**Search among crystals of space group Amm2 that contain sulfur for a specified density**

We sought, among 9 crystals of space group Amm2 that contain sulfur, a crystal with a density of 6.090 g/cm³, within 0.200 g/cm³. The density was calculated for one candidate at a time with PBE in VASP. For all candidates, the mean atomic mass is available beforehand, as listed below.

| candidate | mean atomic mass (u) |
|---|---|
| BeSn2S3 | 57.1 |
| Bi2CS3 | 87.7 |
| NdBi2S3 | 109.7 |
| Au3SbS3 | 115.5 |
| In2S | 87.2 |
| SiGeS3 | 39.4 |
| PbS | 119.6 |
| MgS | 28.2 |
| PbTeS4 | 77.2 |

For crystals of space group Amm2 that contain sulfur, earlier calculations indicate that the density is mostly higher where the mean atomic mass is higher. This relation informed the order in which candidates were examined.

We began with BeSn2S3, obtaining a density of 4.209 g/cm³. The result is under the target, so we moved to In2S, a crystal with a higher mean atomic mass (87.2 u). Its value is 4.215 g/cm³. This is too low, so a crystal with a higher mean atomic mass was chosen next: PbS, with a mean atomic mass of 119.6 u. It gives 7.311 g/cm³. A linear estimate from the two most recent results places the target near a mean atomic mass of 106.8 u. The nearest remaining candidate is NdBi2S3, with 109.7 u, which yields 5.953 g/cm³. This crystal is therefore the one sought, and the search ends here.